This section seeks the biaxial strain in the (010) plane that brings the density of CuSbSe2 (Pnma) to 5.95 g/cm³ within 0.01 g/cm³, using a series of PBE calculations in VASP 6.6.1. The set of settings at which calculations were possible is limited to -3, -2, -1 and 0 %.

Calculated at 0 %, the value is 5.80 g/cm³. The value obtained so far is too low. Since stretching a crystal usually lowers its density, the next run uses −2 %, which gives 5.95 g/cm³. This lies within the tolerance around the target of 5.95 g/cm³, and the search ends after two runs.